### Dependence of the band gap of Li5NCl2 (R-3m) on thickness of a film with (11-20) faces

This experiment determines, with r2SCAN in the unnamed code, the thickness of a film with (11-20) faces at which Li5NCl2 (R-3m) has a band gap within 0.01 eV of 2.05 eV. Calculations can be carried out at the following settings only: 3.6, 5.4, 7.2 and 9 Å.

At 3.6 Å the first result is 1.46 eV. Since the result at the extreme setting was already too low, the search continues on the one remaining side with 7.2 Å, which gives 2.03 eV. The change was in the right sense but too small. A run further along, at 9 Å, yields 2.05 eV. At 9 Å, with 2.05 eV, the target is met. The search took three runs.

The table below records every run in the sequence in which it was made.

| thickness (Å) | band gap (eV) |
|---|---|
| 3.6 | 1.46 |
| 7.2 | 2.03 |
| 9 | 2.05 |